**Selecting from crystals of space group R-3c that contain oxygen by band gap**

Sought here is a crystal among 10 crystals of space group R-3c that contain oxygen with a band gap of 3.13 eV, within 0.20 eV. Values come from r2SCAN in Quantum ESPRESSO, one candidate at a time. All crystal structures had been relaxed with PBEsol before these calculations.

For guidance, the known mean atomic mass of each candidate appears in the following table.

```
candidate  mean atomic mass (u)
CdCO3                        34
AgNO3                        34
ZnCO3                        25
YNiO3                        39
Sr3LiRuO6                    42
LiNbO3                       30
TaCuO3                       58
LiTaO3                       47
LaNiO3                       49
Sc2O3                        28
```

The choice is guided by earlier results for crystals of space group R-3c that contain oxygen: where the mean atomic mass is higher, the band gap is mostly smaller.

With TaCuO3 as the starting point, the result is 0.76 eV.

That is too low, so a crystal with a lower mean atomic mass is next: Sr3LiRuO6, whose mean atomic mass is 42 u. It gives 1.33 eV.

Too low. Turning to a lower mean atomic mass, the next candidate is LiNbO3 (30 u), which gives 3.02 eV.

With a result matching 3.13 eV, this crystal is the one looked for. It took three runs.